### Finding the thickness of a film with (110) faces that gives Mg2SO (P4/mmm) a target surface energy

We look for the thickness of a film with (110) faces at which Mg2SO (P4/mmm) has a surface energy of −0.04 J/m², within 0.02 J/m², using PBE calculations in Quantum ESPRESSO 7.5. Calculations are available only at the following settings: 4.9, 9.7, 14.6 and 19.4 Å.

The search begins at 4.9 Å, with a result of 0.09 J/m².

Starting at an extreme setting gave a value above the target. The remaining candidates therefore all lie on one side, and 14.6 Å is tried next. The result is −0.07 J/m².

The results at 4.9 Å and 14.6 Å enclose the target. A run at 9.7 Å gives −0.03 J/m².

That falls within the tolerance, which ends the search. It took three runs in total.